The biaxial strain in the (0001) plane at which Al3CuPt (P3m1) reaches a chosen minimum optical phonon frequency

Problem: find the biaxial strain in the (0001) plane for which the minimum optical phonon frequency of Al3CuPt (P3m1) is 106.54 cm⁻¹, within 1.00 cm⁻¹. Method: calculations with PBE, carried out in the unnamed plane-wave code. We are restricted to runs at -1, 0, +1 and +2 %.

At +2 %, the first calculation gives 93.60 cm⁻¹.

Next comes 0 %, which gives 107.20 cm⁻¹. It is chosen because the first run, made at the extreme setting, gave a value that was too low, so only settings on the opposite side are left to try.

No more runs are needed, since this result is within the tolerance of the target.

An interpolation between the runs places exactly 106.54 cm⁻¹ at about +0.10 %.